The aim is the biaxial strain in the (001) plane at which Zr2Al3Ga3 (I-4m2) has a density of 5.76 g/cm³, within 0.01 g/cm³. Runs with PBEsol in GPAW 26.7.0 are used to find it. Runs are available only at -1.6, -0.8, 0, +0.8 and +1.6 %.

The run at +1.6 % comes first and gives 5.70 g/cm³.

So far the value was too low. The next setting, +0.8 %, lies on the side indicated by the fact that stretching a crystal usually lowers its density. Its result was 5.76 g/cm³. This lies within the tolerance of the target, so the search ends.